I searched for the share of P replaced by As at which the mean nearest-neighbour distance of In4SbP3 (P-43m) is 2.6211 Å, give or take 0.0040 Å, using PET-MAD-S 1.6 in UPET. For the setting itself, the options are limited to 0, 33.3, 66.7 and 100 %.

The run at 66.7 % came first, with 2.6323 Å. Too high, but with only one run I couldn't tell which way to move. A second run at 100 % gave 2.6763 Å. Wrong direction. Going to the other side, at 33.3 %, gave 2.6192 Å. With that, the target of 2.6211 Å is met within the tolerance, and the search is done.